Out of 11 crystals that contain aluminium, I wanted one whose shear modulus came to 25.93 GPa within 3.00 GPa. I ran PET-OMat-S calculations in UPET 0.3.1, one candidate after another. Values of formation energy for all candidates were available from earlier calculations, as follows:

```
candidate   structure  formation energy (eV/atom)
AlGaNi2       Heusler                       −0.51
ZrHfAl3C4       P-6m2                       −0.53
Al3CuAg          P2/m                       −0.06
Al2GaInSb4      P-42m                       −0.12
Al6Sb3As2P       Pmm2                       −0.30
AlGa5As4P2         P1                       −0.38
Al2CoNi          Pmm2                       −0.36
Sc2Al2GaN5       Imm2                       −1.29
Al3FeCo4        Im-3m                       −0.46
AlGa2Sb2P       I-4m2                       −0.18
Al2Ni3Sb2          Cm                       −0.33
```

For crystals that contain aluminium, a higher formation energy had mostly gone with a lower shear modulus in earlier results. I chose candidates with that in mind.

First I calculated AlGaNi2. Its shear modulus was 56.71 GPa.

Too high, so I moved to a higher formation energy and tried AlGa2Sb2P, whose formation energy is −0.18 eV/atom. The result was 32.44 GPa.

Since the value was too high, I went for Al2GaInSb4, with a higher formation energy of −0.12 eV/atom. It came out at 25.16 GPa.

With this crystal inside the tolerance, the search was complete after three runs.